Finding a target band gap among crystals of space group P3m1

Among 8 crystals of space group P3m1, I searched for the one whose band gap is 0.352 eV, with a tolerance of 0.020 eV. I calculated the band gap for each candidate in turn using LDA in CP2K 2026.2. All structures were taken from an earlier relaxation with PBE. The candidates and their known mean atomic mass are given in the following table.

| candidate | mean atomic mass (u) |
|---|---|
| Cd3TeSe2 | 103.8 |
| Zn2TeSe | 84.3 |
| AlGaIn2P4 | 56.3 |
| AlGaIn2Sb4 | 101.7 |
| GaInAs2 | 83.6 |
| Al2GaBN4 | 23.8 |
| AlGaIn2As4 | 78.3 |
| Mg2ZnTe2S | 66.9 |

My choice was guided by a trend in earlier results for crystals of space group P3m1: those with a higher mean atomic mass mostly have a smaller band gap.

I started with AlGaIn2As4, which gave 0.000 eV. Because the result was too low, I looked for a lower mean atomic mass and chose Mg2ZnTe2S at 66.9 u. I got 0.350 eV. That meets the target of 0.352 eV within the tolerance, so this is the crystal I wanted, found after two runs.